# Target maximum gap near the Fermi level among aluminium-doped crystals

Goal: a maximum gap near the Fermi level of 2.907 eV, within 0.100 eV, among 16 aluminium-doped crystals. One candidate per run, calculated with r2SCAN+D3(BJ) in the unnamed code.

Earlier calculations give the distance to the site's neighbours of each candidate:

```
candidate,crystal structure,defect,mean distance to neighbours (Å)
Cu2ZnSnSe4,I-4,"Al-doped, cell of 32 atoms",2.417
SiGeSn2O8,Imm2,"Al-doped, cell of 48 atoms",1.913
Cd3Cu2Sn3O8,C2,"Al-doped, cell of 32 atoms",1.813
BeCdHgSe3,P3m1,"Al-doped, cell of 24 atoms",2.497
Mg3Zn5O8,Cm,"Al-doped, cell of 32 atoms",1.792
Ga2S3,P6_1,"Al-doped, cell of 30 atoms",2.261
Mg3Zn2O5,R-3m,"Al-doped, cell of 70 atoms",1.957
Ga3InSe4,P3m1,"Al-doped, cell of 32 atoms",2.435
Te6Br2O11,Cmcm,"Al-doped, cell of 38 atoms",1.777
Zn4BeTe2Se3,Imm2,"Al-doped, cell of 30 atoms",2.551
ZrPdSn,half-Heusler,"Al-doped, cell of 24 atoms",2.680
Mg2SiGeN4,P2_1,"Al-doped, cell of 32 atoms",1.911
Si3N4,I-43d,"Al-doped, cell of 56 atoms",1.846
Cd4Te3S,Pmm2,"Al-doped, cell of 32 atoms",2.639
Ga3InTe2Se2,P3m1,"Al-doped, cell of 32 atoms",2.459
GaInO3,P6_3/mmc,"Al-doped, cell of 40 atoms",1.982
```

In earlier results on aluminium-doped crystals, distances to the site's neighbours and maximum gaps near the Fermi level mostly move in opposite directions, a larger distance to the site's neighbours going with a smaller maximum gap near the Fermi level. The search relies on this.

Starting with Al-doped Cu2ZnSnSe4, the result is 0.406 eV.

To raise the result, Al-doped Te6Br2O11 is tried, with a smaller distance to the site's neighbours of 1.777 Å. It gives 2.950 eV.

This is the crystal being looked for. The search ends after two runs.